### Finding the biaxial strain in the (0001) plane that gives LaAl2BiO6 (R32) the strain normal to the plane we want

So, for LaAl2BiO6 (R32): which biaxial strain in the (0001) plane brings its strain normal to the plane to -0.65 %, to within 0.07 %? We'll work it out with PET-OMAD-S, using UPET. We can only run it at -1.5, -0.75, +0.75 and +1.5 %, so those are the settings to pick from.

We start at -0.75 % and get 0.34 %. So far the result is too high. The physics helps here: a crystal that is stretched in a plane usually gets thinner across it. Following that, we pick +1.5 %, which comes out at -0.66 %. That's within the tolerance of the target, so we can stop here.